Here the aim is to adjust the biaxial strain in the (001) plane until the volume per atom of YSc2Al3N6 (C2/m) comes within 0.03 Å³ of 10.61 Å³. Each run is a calculation with PBEsol in VASP. Only the settings -2, -1, 0, +1 and +2 % are available for the calculations.

To begin with, we try -2 %, and the result is 10.12 Å³. Our result is too low, and we use what is known to decide the next step. As stretching a crystal usually gives it more volume, the appropriate setting is 0 %. With it we obtain 10.45 Å³. Assuming a straight line through the two most recent points, we expect the target at about +1.0 %. The run at +1 %, the nearest available setting, gives 10.62 Å³. With 10.62 Å³ at +1 %, the target has been met. We needed three runs altogether.